**Screening crystals that contain gallium for a target effective electron mass**

Runs with PBE in CP2K 2026.2 are made on 10 crystals that contain gallium, one candidate at a time, to find one with an effective electron mass of 0.252 mₑ to within 0.009 mₑ. The crystal structures had been relaxed beforehand with PBEsol. Earlier calculations give the following values of band gap for the candidates.

```
candidate       structure  band gap (eV)
Ga3InB2N6            P3m1            0.9
Al2Ga3Sb4As          Imm2            0.3
Y5GaN6              P-6m2            1.0
Ga2B2PN3             Amm2            0.6
Ga2O3                Pbcn            2.4
Al2Ga3P5              R3m            1.6
AlGaInN3             Imm2            1.2
Ba3NbGa3Si2O14       P321            3.6
Sc4GaN5              C2/m            0.4
Y2Al3GaIn2O12          R3            3.2
```

Among crystals that contain gallium, a larger band gap has mostly gone with a larger effective electron mass in earlier results. The search uses this as a guide. The first candidate is Ga3InB2N6, and its effective electron mass comes out as 0.327 mₑ. Since that is too high, Ga2B2PN3 is run next for its smaller band gap (0.6 eV). It gives 0.253 mₑ. This crystal meets the target of 0.252 mₑ, so no further candidates need checking.